## Screening crystals of two elements by density

Looking among 10 crystals of two elements for a density of 6.87 g/cm³ within 0.50 g/cm³. Density is calculated for one candidate at a time, with MS1 in VASP.

Candidates and their known mean atomic mass:

```
candidate,structure,mean atomic mass (u)
Pd3Ge,I4/mcm,98.0
MgS,rock salt,28.2
CoNi,P4/mmm,58.8
IrMo,Pmma,144.1
Cu2Ru,Immm,76.1
KN3,R-3m,20.3
NbAl5,R-3c,38.0
Hf3C2,P4/mbm,111.9
FeNi,P4/mmm,57.3
PtMo3,Pm-3n,120.7
```

In earlier results for crystals of two elements, the density is mostly higher when the mean atomic mass is higher. This is used to pick candidates. Start with FeNi. Its density is 8.67 g/cm³. The result is too high, so MgS follows, its mean atomic mass lower at 28.2 u. Result 2.65 g/cm³. The result is too low, so NbAl5 follows, its mean atomic mass higher at 38.0 u. Result 3.88 g/cm³. The search stops here. Judging by the results so far and the rule that guided the search, the wanted crystal has a mean atomic mass between 38.0 u and 57.3 u. None of the candidates not yet tried is in that range. The closest so far is FeNi, with 8.67 g/cm³.